The target is a lattice parameter a of 3.9287 Å for CdSnO2 (single layer), with a tolerance of 0.0090 Å. The setting varied is share of Cd replaced by Mg, and each point is calculated with MACE-MPA-0+D3(BJ) in MACE. Only 0, 25, 50, 75 and 100 % can be used as settings for the runs.

We start at 50 % and obtain 4.0182 Å.

The value is too high, but a single point gives no direction. At 75 % the result is 3.9579 Å.

The last step did not go far enough. Continuing in the same direction to 100 % yields 3.9311 Å.

This is within the tolerance, so the search ends after three runs.